## Which of the sheets that contain chlorine came closest to the wanted electron affinity

Which of 13 sheets that contain chlorine had an electron affinity of 2.647 eV, within 0.200 eV? To find out, we calculated the electron affinity of one candidate at a time, using rev-vdW-DF2 in VASP. For each candidate, the band gap was available from earlier calculations, and we gathered these values into the table below.

```
candidate           form  band gap (eV)
CrClO           2 layers          0.628
ScFeCl6     single layer          0.639
Cd3Br4Cl2       2 layers          3.038
AlCl3           2 layers          5.272
CdSnCl4     single layer          2.986
AgBiCl2O    single layer          0.919
Cr3AlCl4O4  single layer          0.885
SnPbCl2O2   single layer          2.097
TiNiCl6         2 layers          1.189
NiCl2O8     single layer          1.469
CaCl2           2 layers          5.452
FeCl3       single layer          0.244
Ag2ReCl6    single layer          0.656
```

We used a trend seen in earlier results for sheets that contain chlorine: those with a larger band gap mostly had a smaller electron affinity. This guided which candidate we picked.

We started with SnPbCl2O2. Its electron affinity was 5.048 eV. Since the value was too high, the next candidate needed a larger band gap. We took AlCl3 (5.272 eV), which gave 2.680 eV. That was close enough, and we had found the crystal we were after.